The aim is the thickness of a film with (010) faces at which CdSiN2 (Pna2_1) has a mean nearest-neighbour distance of 1.8359 Å, to within 0.0020 Å. Calculations use r2SCAN in the unnamed plane-wave code. The available settings are 6.7, 10, 13.3 and 16.7 Å. No other setting can be run.

The first run, at 16.7 Å, gives 1.8499 Å.

The first run used the setting at one end of the range, and its result was too high. Only settings on one side remain, so the next run used 10 Å, which gave 1.8352 Å.

That result is within the tolerance, and the search stops after two runs.